### Screening crystals that contain zinc for a target band gap

In this protocol the band gap of 12 crystals that contain zinc is calculated one crystal after the other with PBEsol+D3(BJ) in SIESTA until one of them reaches 2.7 eV within 0.1 eV.

To guide the search, we use the mean atomic mass, which is known for each candidate and is shown below.

```
candidate,structure,mean atomic mass (u)
Zn2HgTe2Se,P3m1,110.9
Zn3Cd3Te5S,P3m1,100.3
Zn5Te2S3,I-4m2,67.8
ZnSiN2,R3m,30.4
Mg5Zn3O8,I4/mmm,27.9
Cu2ZnSnSe4,I-4,78.4
Mg3ZnO4,P-43m,25.3
MgZn7O8,Fm-3m,38.1
ZnCd4Se5,I-4m2,91.0
ZnCdAsI,P3m1,94.9
Zn4TeSeS2,P-42m,66.5
Mg3Zn3Te5S,P3m1,78.3
```

For crystals that contain zinc, earlier results indicate that a higher mean atomic mass mostly comes with a smaller band gap, so the next candidate is picked accordingly.

The calculation for Zn5Te2S3, the first candidate, yields 1.3 eV.

The result is below the target, so we continue with Mg3ZnO4, a candidate with a lower mean atomic mass (25.3 u), and obtain 2.7 eV.

This crystal thus meets the target within the tolerance, which concludes the search after two runs.